Reaching a target lattice parameter c in PtS (P4_2/m) by adjusting the share of S replaced by Se

We want to find the share of S replaced by Se at which PtS (P4_2/m) has a lattice parameter c of 6.8996 Å, give or take 0.0200 Å. To find it, we run r2SCAN calculations in VASP. The available settings are limited to 0, 12.5, 50, 75 and 100 %.

The first run, at 50 %, gives 6.7937 Å. That is too low, and a single run doesn't tell us which way to go, so a second run is made at 0 %. It gives 6.6174 Å. A straight line through the last two runs reaches the target at about 80 %. The nearest setting available is 75 %, which gives 6.8649 Å. We are heading in the right direction, just not far enough yet. At 100 % the result is 6.9498 Å. Between the neighbouring settings 75 % and 100 %, the results bracket the target of 6.8996 Å, but neither lies within the tolerance. So no available setting works here. The nearest is 75 %, giving 6.8649 Å, and a straight line between the two results suggests the target would be met at about 85 %.